**A target ionisation energy among films that contain oxygen**

Using PBEsol in the unnamed plane-wave code, we calculate the ionisation energy of 14 films that contain oxygen one at a time until one comes to 6.024 eV, within 0.100 eV. Before starting, we gather the mean nearest-neighbour distances of the candidates from earlier calculations, as shown in the table below.

\begin{tabular}{lrrr}
\hline
candidate & crystal structure & film & mean nearest-neighbour distance (Å) \\
\hline
Ga2O3(010) & Pbcn & 7.5 Å & 1.9042 \\
NaAlO2(11-20) & R-3m & 4.3 Å & 1.9472 \\
Y2O3(100) & C2/m & 18.2 Å & 2.2135 \\
Li3Al2GaO6(010) & C2/m & 12.8 Å & 1.9132 \\
Sr2SnO4(110) & Cmce & 13.0 Å & 2.1369 \\
TaGaO4(001) & P2/c & 5.0 Å & 1.8590 \\
ThSeO(100) & P4/nmm & 10.0 Å & 2.5428 \\
MgHfIn2O6(11-20) & P-3m1 & 3.5 Å & 2.0263 \\
AlGaO3(010) & Cc & 11.2 Å & 1.7344 \\
Gd2SeO2(10-11) & P-3m1 & 12.0 Å & 2.3375 \\
ThTi2O6(010) & C2/m & 3.8 Å & 1.8566 \\
Ba2HfO4(001) & I4/mmm & 6.7 Å & 2.2969 \\
HfSiO4(110) & I4\_1/amd & 9.3 Å & 1.7168 \\
ZnGeO3(11-20) & R-3 & 5.0 Å & 1.8560 \\
\hline
\end{tabular}

Within films that contain oxygen, earlier results show the mean nearest-neighbour distances and ionisation energies mostly moving in opposite directions, with a larger mean nearest-neighbour distance usually meaning a lower ionisation energy. This is what guides our choice.

Starting with ZnGeO3(11-20), we get 7.090 eV. The result is above the target, so we pick a crystal with a larger mean nearest-neighbour distance. NaAlO2(11-20), at 1.9472 Å, gives 4.720 eV. A straight line through the last two results puts the target at a mean nearest-neighbour distance of about 1.8970 Å. Of the candidates left, Ga2O3(010) comes nearest (1.9042 Å), and it gives 6.645 eV. The value is too high. Li3Al2GaO6(010) has a larger mean nearest-neighbour distance, namely 1.9132 Å, so it comes next, giving 6.016 eV. The value agrees with the target within the tolerance, and the search is complete after four runs.